Tuning the film height of In2SeS (single layer) by biaxial strain in its plane

Calculations with PBE, run in GPAW, were set up to find the biaxial strain in its plane at which the film height of In2SeS (single layer) reached 5.18 Å, give or take 0.01 Å. Only a fixed set of settings was available for the simulations: -2, -1, 0, +1 and +2 %.

The first run, at 0 %, gave 5.27 Å. Too high, and with only one point the direction was unknown. A second run at −1 % gave 5.32 Å. The last two runs, joined by a straight line, pointed to roughly +1.8 %. At +2 %, the closest setting on offer, the result was 5.19 Å. The value was within the tolerance of the target, which ended the search after three runs.